### Tuning the lattice parameter b of PdPtGe (Pm) through the share of Pt replaced by Ir

To find the share of Pt replaced by Ir at which PdPtGe (Pm) attains a lattice parameter b of 3.739 Å, within 0.010 Å, we performed a series of vdW-DF-C09 calculations with SIESTA 5.4.2. Since runs are possible only at 0, 33.3, 66.7 and 100 %, the answer is restricted to these values.

Starting at 66.7 %, we obtain 3.712 Å.

With the value below the target and only one run available, we probed the dependence with a calculation at 100 %, which gives 3.745 Å.

This value lies within the tolerance, so the search was complete after two runs.